TlBr (CsCl type): setting the volume per atom by changing the uniaxial strain along z

The target is a volume per atom of 33.01 Å³ for TlBr (CsCl type), with a tolerance of 0.07 Å³. The uniaxial strain along z is varied, and each setting is calculated with PBE in the unnamed plane-wave code. Only the values -3, -2.5, -2, -1.5, -1, -0.5, 0, +0.5, +1, +1.5, +2, +2.5 and +3 % can be sampled in the calculations.

At 0 %, the first run gives 33.29 Å³. The last value was too high. It is known that stretching a crystal usually gives it more volume. This points to -2 % as the next setting. The run gave 32.63 Å³.

The last two runs, joined by a straight line, point to about -0.85 %. At -1 %, the nearest available setting, the result is 32.96 Å³. The value is within the tolerance. No further runs are needed. The search took three runs.